This search goes through 10 crystals that contain oxygen looking for a shear modulus of 44.0 GPa, within 4.0 GPa. We run r2SCAN in VASP on one candidate at a time.

From previous calculations we know the formation energy for every candidate. Here they are:

| candidate | formation energy (eV/atom) |
|---|---|
| SrCaTi2O6 (Fm-3m) | −3.4588 |
| ZrSiGeSnO8 (I-4m2) | −2.5811 |
| PbSbAsO6 (P312) | −1.5206 |
| RbBrO3 (R3m) | −0.7442 |
| TiSi3O8 (Cmmm) | −2.9577 |
| RuSbO3 (R3c) | −1.0318 |
| PbO2 (Pbcn) | −0.9986 |
| SiGeSn2O8 (I-4m2) | −2.0227 |
| ReO3 (ReO3 type) | −1.6595 |
| BeMoO4 (F-43m) | −2.4044 |

For crystals that contain oxygen, past results suggest that a lower shear modulus usually comes with a higher formation energy. We pick candidates with that in mind.

The first candidate is TiSi3O8, and it gives 186.4 GPa.

The result is above the target, so the next pick has a higher formation energy. That is PbO2, with −0.9986 eV/atom, and it gives 45.5 GPa.

With that, we have found the crystal we wanted, and no further candidates need checking.